The task is to determine the share of Si replaced by Ge that brings the shear modulus of Zr4Pd3PtSi4 (Pm) to 71.37 GPa, allowing a deviation of 0.50 GPa. Each run is a PET-OMat-S calculation in UPET 0.3.1. Consider only 25, 50, 75 and 100 %, since runs at any other setting are not possible here.

Start with 50 %. The result is 77.33 GPa.

The first value lies above the target. A second run at 100 % is needed to find the direction, and it yields 71.66 GPa. Since this agrees with the target 71.37 GPa within the tolerance, the search stops here.